The task is to find, among 9 crystals that contain oxygen, a crystal whose band gap is 3.03 eV within 0.10 eV. Each candidate is calculated in turn with PBE, using CP2K 2026.2. Table: mean nearest-neighbour distance for each candidate, taken from earlier calculations.

```
candidate       structure  mean nearest-neighbour distance (Å)
ScGaO3                R3m                                 2.05
ScTaN2O              Cmmm                                 1.95
Zr2HfO6                C2                                 1.95
Si3SnO8               R3m                                 1.64
TiNbPb2O6          P4/mmm                                 2.16
HfSi2Ge2Sn3O16       Pmm2                                 1.89
In2CO                P3m1                                 2.22
TiPbSeO2           P4/mmm                                 2.30
CaTi2PbO6            Imm2                                 2.02
```

Earlier results for crystals that contain oxygen show that those with a larger mean nearest-neighbour distance mostly have a smaller band gap. This guides the choice of the next candidate.

For the first candidate, ScTaN2O, the result is 1.51 eV. The result is too low. With a smaller mean nearest-neighbour distance of 1.64 Å, Si3SnO8 is next and gives 3.07 eV. That meets the tolerance. The search ends here after two runs.